Calculations with rev-vdW-DF2 in CP2K show at which biaxial strain in the (001) plane the mean nearest-neighbour distance of NaInO (P4/mmm) comes to 2.315 Å, within 0.001 Å. The available settings are -1, 0, +1 and +2 %. No others can be used.

We start at 0 %. The result is 2.307 Å. A value that is too low calls for a change of setting. Since stretching a crystal usually moves its atoms apart, the change went toward +2 %. This gave 2.318 Å. By a linear estimate from the last two runs, the target lies near +1.5 %. The closest setting is +1 %. Its result is 2.313 Å. No setting meets the target of 2.315 Å. It falls between the results for +1 % and +2 %, which are neighbours. Both miss the tolerance. +1 % comes closest, at 2.313 Å. Linear interpolation places the target near +1.4 %.